## Screening crystals that contain germanium for a given minimum direct gap

This search runs through 11 crystals that contain germanium one at a time, calculating the minimum direct gap with PBEsol in FLEUR, until one gives 0.32 eV within 0.03 eV. The structures used here come from a prior relaxation with rev-vdW-DF2. The following table gives the mean atomic mass of each candidate, known before the search.

```
candidate	mean atomic mass (u)
Sc2Ge2Se5 (P-3m1)	70.0
Ge4Se3S (Pm)	69.9
Sc2GeSb2Se7 (P-3m1)	79.9
GeSnO2 (P4/nmm)	55.8
ScGe2SbTe5 (P3m1)	105.6
MgGeO2 (P4/nmm)	32.2
GeSb2Te2S2 (R3m)	90.8
Ge2BiSbSe5 (P3m1)	96.8
GeBi2Sb2Te7 (P-3m1)	135.6
GeS (Pnma)	52.3
Ge3SnSe4 (Pm)	81.6
```

The search is guided by earlier results for crystals that contain germanium, in which a higher mean atomic mass mostly came with a smaller minimum direct gap.

First, Ge4Se3S is calculated. Result: 0.94 eV. Too high. A crystal with a higher mean atomic mass is chosen, GeBi2Sb2Te7 (135.6 u), and gives 0.23 eV. The value is too low. The candidate ScGe2SbTe5 has a lower mean atomic mass, 105.6 u, and its result is 0.42 eV. The search ended without a match. From the results so far and the search rule, the wanted crystal should have a mean atomic mass between 105.6 u and 135.6 u. No untried candidate lies in that range. Closest result: GeBi2Sb2Te7, with 0.23 eV.